At which pressure does the lattice parameter c of Sc3Al2InN6 (P3m1) come to 15.059 Å, within 0.008 Å? We answer this with PBEsol calculations in the unnamed code. Runs are possible only at 0, 2, 4, 6 and 8 GPa.

At 0 GPa, the first run gives 15.147 Å.
The value so far is too high. Since pressure usually shortens the lattice parameters, the next run used 2 GPa, which gave 15.102 Å.
The last two runs, joined by a straight line, point to about 3.9 GPa. The nearest setting available is 4 GPa, which gives 15.060 Å.
That lies within tolerance of the target of 15.059 Å. The search ends after three runs.